Target: a volume per atom of 9.05 Å³ for NbB2 (P6/mmm), within 0.01 Å³. Variable: pressure. Method: PBE in GPAW. The available settings are limited to 0, 2, 4 and 6 GPa.

The search begins at 2 GPa, with a result of 9.17 Å³. The last result was too high. Given that pressure lowers the volume per atom, 6 GPa is chosen next. It yields 9.05 Å³. This is within tolerance. The search ends.